For Zr4C3N (R-3m), the volume per atom depends on the biaxial strain in the (10-10) plane. The search seeks a volume per atom of 12.57 Å³, within 0.03 Å³. The calculations use VASP with PBE. The possible settings are -1.6, -0.8, 0, +0.8 and +1.6 %. Values between them were not calculated.

The search starts at +1.6 %. This gives 13.17 Å³. The result so far was too high. Since stretching a crystal usually gives it more volume, the next run used 0 %. It gave 12.86 Å³.

A straight line through the last two runs reaches the target at about -1.50 %. The nearest available setting is -1.6 %. It gives 12.56 Å³. The result lies within the tolerance. No further runs were needed.